Here the task is to find, among 13 crystals that contain nitrogen, a crystal whose density of states near the Fermi level is 0.341 states/eV per atom, with a tolerance of 0.010 states/eV per atom. Each candidate is calculated separately with BLYP, running SIESTA 5.4.2. I start from the volume per atom of the candidates, which is known from earlier calculations:

| candidate | structure | volume per atom (Å³) |
|---|---|---|
| ZrHfN2 | P4/mmm | 12.39 |
| Ta6CN2 | P312 | 14.05 |
| HfMo3N4 | P2/m | 11.03 |
| Mg3ZnN | Pm-3m | 16.14 |
| ZrMo3N4 | P2/m | 11.12 |
| Nb6CN2 | P-31m | 14.29 |
| TaW3N4 | Amm2 | 10.91 |
| TaMoN2 | P-6m2 | 10.98 |
| TaNb3C2N2 | Pmm2 | 11.73 |
| MoN | WC type | 10.68 |
| TiMo3N4 | P2/m | 10.45 |
| ScCu2IN2 | I-4m2 | 15.58 |
| ZnNi3N | Pm-3m | 11.07 |

Among crystals that contain nitrogen, a larger volume per atom has mostly gone with a lower density of states near the Fermi level in earlier results, so I let that steer the search.

To begin, I calculate ZrMo3N4 and obtain a density of states near the Fermi level of 0.495 states/eV per atom.

Since the value lies above the target, I choose a crystal with a larger volume per atom. This is Ta6CN2 (14.05 Å³), which gives 0.316 states/eV per atom.

The result is too low. The next candidate should have a smaller volume per atom, so I take ZrHfN2, with 12.39 Å³, and obtain 0.335 states/eV per atom.

The result lies within the tolerance of the target, which makes this the crystal I wanted.